### Screening crystals that contain gold for a given maximum instantaneous d-shell moment

The aim is to find, among 9 crystals that contain gold, a crystal with a maximum instantaneous d-shell moment of 0.689 μB, to within 0.010 μB. Each candidate is calculated in turn with PBEsol+DMFT in w2dynamics. Before these calculations, all structures were relaxed with r2SCAN. The DMFT results are for the paramagnetic state at 600 K. Earlier calculations supply the following maximum lasting d-shell moments for the candidates.

| candidate | max. lasting moment of a d shell (μB) |
|---|---|
| AuPd2 (fluorite) | 0.1 |
| NiAuSn (I4/mmm) | 0.1 |
| NiAu (CsCl type) | 0.4 |
| AgAuPdSn2 (P3m1) | 0.0 |
| InAu2Pd (P4/mmm) | 0.0 |
| TiAlAu (half-Heusler) | 0.1 |
| In3Ni2Au (Cmmm) | 0.1 |
| In7Au4Pd (P-43m) | 0.0 |
| InNiAuSn (P3m1) | 0.1 |

For crystals that contain gold, earlier results show maximum lasting d-shell moment and maximum instantaneous d-shell moment mostly rising together: a larger maximum lasting d-shell moment usually means a larger maximum instantaneous d-shell moment. I pick candidates accordingly.

The first candidate is InAu2Pd, and its maximum instantaneous d-shell moment comes out as 0.644 μB. Below the target, so the next candidate should have a larger maximum lasting d-shell moment. AuPd2, at 0.1 μB, gives 0.692 μB. This crystal fits the requirement. Search complete.